The question addressed here is which of 13 crystals that contain lead has a minimum direct gap of 1.967 eV, within 0.100 eV. The minimum direct gap is calculated with HSE06@PBE in GPAW 26.7.0, one candidate at a time. The crystal structures used here had previously been relaxed with PBEsol.

The following table gives the mean atomic mass of every candidate, which is known in advance.

| candidate | structure | mean atomic mass (u) |
|---|---|---|
| Pb2P2S7 | C2 | 63.71 |
| SrLi2PbH6 | P4/mmm | 31.47 |
| LaAlPbO4 | I4mm | 62.44 |
| PbSe | zinc blende | 143.09 |
| Cs2SnPbBr3Cl3 | Pmmm | 93.78 |
| CdPb4SeS4 | Cm | 114.84 |
| Li2PbO3 | Cmc2_1 | 44.85 |
| Ba2ZrPbO6 | I4/m | 66.91 |
| Nb2PbO6 | R3 | 54.33 |
| Cs2Pb2I3Br3 | Pmm2 | 130.06 |
| Cs2SnPbCl6 | P4/mmm | 80.44 |
| CdPbSe2 | P-4m2 | 119.39 |
| CsPbI3 | Pnma | 144.16 |

For crystals that contain lead, earlier results indicate that the minimum direct gap is mostly smaller where the mean atomic mass is higher. The choice of the next candidate follows this.

For SrLi2PbH6, the first candidate, the calculated minimum direct gap is 3.224 eV. This is too high, so a crystal with a higher mean atomic mass is taken next: Ba2ZrPbO6, whose mean atomic mass is 66.91 u. It gives 3.916 eV. The value obtained for Ba2ZrPbO6 departs from the target rather than approaching it. This shows that the mean atomic mass is not the only relevant factor, and further candidates are considered. Since the value is too high, a candidate with a higher mean atomic mass follows, namely PbSe with 143.09 u. The calculation gives 1.562 eV. A straight line through the last two results puts the target at a mean atomic mass of about 129.98 u. Of those left, Cs2Pb2I3Br3 comes nearest (130.06 u), and it gives 1.903 eV. This crystal is therefore the one sought, and the search ends.